Search among crystals that contain oxygen for a crystal with a given volume per atom

Calculations with PBE in VASP 6.6.1 were run on one candidate at a time to find which of 13 crystals that contain oxygen had a volume per atom of 15.5 Å³, within 0.2 Å³. For each candidate, the mean atomic mass was known beforehand:

| candidate | structure | mean atomic mass (u) |
|---|---|---|
| ScInCdO4 | Imma | 48.03 |
| Sr3Ru2O7 | I4/mmm | 48.08 |
| Na2TiMoO6 | Pmm2 | 28.58 |
| MgV2GeO8 | Amm2 | 27.23 |
| KLaZr2O6 | Pmm2 | 45.64 |
| NaLaTi2O6 | I-42m | 35.36 |
| CaO | rock salt | 28.04 |
| TiSiO4 | Pmn2_1 | 23.32 |
| Ba2NbSbO6 | P4/mmm | 58.53 |
| NiAs2O6 | P-31m | 33.84 |
| TaSO | Cmmm | 76.34 |
| Mg2SiO4 | spinel | 20.10 |
| La2YSc3O9 | P-3m1 | 43.04 |

For crystals that contain oxygen, earlier results indicated that volume per atom mostly rose with mean atomic mass, with a higher mean atomic mass giving a larger volume per atom. Candidates were chosen accordingly. Starting with Mg2SiO4, the result was 9.6 Å³. The value was too low. The search moved to a higher mean atomic mass with TaSO (76.34 u), which gave 15.6 Å³. Its result lay close enough to the target of 15.5 Å³, so this was the crystal that was looked for.